We search 16 crystals that contain germanium for a minimum direct gap of 1.790 eV. The tolerance is 0.090 eV. Candidates are calculated one after the other with r2SCAN+D3(BJ) in GPAW.

Known values of mean nearest-neighbour distance from earlier calculations:

<table>
<tr><th>candidate</th><th>mean nearest-neighbour distance (Å)</th></tr>
<tr><td>GeSiC2 (P-6m2)</td><td>1.82</td></tr>
<tr><td>GeSnSe3S (Pm)</td><td>2.54</td></tr>
<tr><td>GeS2 (CdI2 type)</td><td>2.40</td></tr>
<tr><td>GeSn3Se8 (P2/m)</td><td>2.65</td></tr>
<tr><td>KGeI3 (cubic perovskite)</td><td>3.18</td></tr>
<tr><td>GeSnSe2S2 (C2/m)</td><td>2.51</td></tr>
<tr><td>GeSnSe2S2 (Pm)</td><td>2.51</td></tr>
<tr><td>GeSn3Se4S4 (P-3m1)</td><td>2.60</td></tr>
<tr><td>GeBr4 (P-43m)</td><td>2.28</td></tr>
<tr><td>Al2GeSe (I-42d)</td><td>2.45</td></tr>
<tr><td>CdGeBr6 (R3)</td><td>2.53</td></tr>
<tr><td>CsGeI3 (cubic perovskite)</td><td>3.20</td></tr>
<tr><td>GeS2 (I-42d)</td><td>2.23</td></tr>
<tr><td>GeSn3Se8 (P-3m1)</td><td>2.64</td></tr>
<tr><td>GeSnSe3S (P3m1)</td><td>2.59</td></tr>
<tr><td>ZrGeTe4 (Cmc2_1)</td><td>2.72</td></tr>
</table>

For crystals that contain germanium, mean nearest-neighbour distance and minimum direct gap mostly move in opposite directions in earlier results. A larger mean nearest-neighbour distance therefore suggests a smaller minimum direct gap.

1. The search begins with GeSn3Se4S4, which gives 0.785 eV.
2. Since the value is too low, we try GeS2 (I-42d). Its mean nearest-neighbour distance of 2.23 Å is smaller. The result is 3.142 eV.
3. By a straight line through the last two points, the target lies near a mean nearest-neighbour distance of 2.44 Å. We take Al2GeSe, with 2.45 Å, and obtain 1.710 eV.

It meets the target within the tolerance. The search ends after three runs.